You vary the pressure for InBr (Cmcm) until its mean nearest-neighbour distance comes to 2.9749 Å within 0.0040 Å. The calculations run in UPET with PET-MAD-S 1.6. You can run the calculation only at 0, 1.5, 3 and 4.5 GPa.

You start at 0 GPa and obtain 3.0019 Å. The current value is too high. From physics we know that pressure usually brings the atoms closer together, so 3 GPa is the sensible next choice. It yields 2.9478 Å. The last two runs, joined by a straight line, suggest about 1.5 GPa. The closest available choice is 1.5 GPa, and it yields 2.9754 Å. The value is within the tolerance, and the search ends after three runs.